So we have 10 crystals that contain iodine to pick from. Target density: 6.188 g/cm³, tolerance 0.100 g/cm³. Calculations are PBE in VASP, one crystal at a time. What we know going in is the mean atomic mass of every candidate:

```
candidate,mean atomic mass (u)
BaHgI4 (F-43m),141
KTmI4 (R-3m),119
NaCaI2 (P4/mmm),79
NaAg2I3 (P-3m1),103
K4I3Br (Pm-3m),77
TlI2 (fluorite),153
Al3Si2I (Cmmm),44
Al3Si2I (P-4m2),44
Hg2SbI (P6/mmm),162
BeI (zinc blende),68
```

We look at earlier results for crystals that contain iodine. Those with a higher mean atomic mass mostly show a higher density. So we choose with that in mind.

The first run is KTmI4, and it gives 4.790 g/cm³.

Too low. So next we want a higher mean atomic mass. That's Hg2SbI, at 162 u. It gives 6.811 g/cm³.

Put a straight line through the last two results. It puts the target at a mean atomic mass of about 149 u. Of those left, TlI2 comes closest, at 153 u. It gives 5.591 g/cm³.

Here is where the search stands after three runs. Going by the results and the rule that guided us, the crystal we want should have a mean atomic mass between 153 u and 162 u. No candidate left to try sits in that window. The closest result was for TlI2, with 5.591 g/cm³.